For NaAlO2 (R-3m), the strain along [1-100] under uniaxial stress that brings the band gap to 4.931 eV within 0.003 eV was sought through calculations with PBEsol in the unnamed code. Runs are restricted to the settings -1, -0.5, 0, +0.5 and +1 %.

The calculation at 0 %, the first of the series, gave 4.923 eV. As the value was too low and the direction of change was not yet known, a second run was made at +0.5 %. It gave 4.883 eV. Reversing the direction, a run was made at −0.5 %, which yielded 4.936 eV. Between −0.5 % and 0 %, two neighbouring settings, the target of 4.931 eV is passed, but neither result lies within the tolerance. The nearer one belongs to −0.5 % and amounts to 4.936 eV. On a straight line between the two, the target would be reached at about −0.31 %.